Which strain along [1-100] under uniaxial stress gives CaMgSi2Ge2 (R3m) a volume per atom of 21.10 Å³ within 0.02 Å³? Calculations with PET-MAD-S 1.6 in UPET 0.3.1 answer this. No settings other than -4.5, -3, -1.5 and 0 % can be run.

We start at -4.5 % and obtain 20.83 Å³.

Because stretching a crystal usually gives it more volume, a value that is too low points to -1.5 % as the next setting. That run gives 21.10 Å³. That matches the target of 21.10 Å³ within the tolerance, and the search stops here.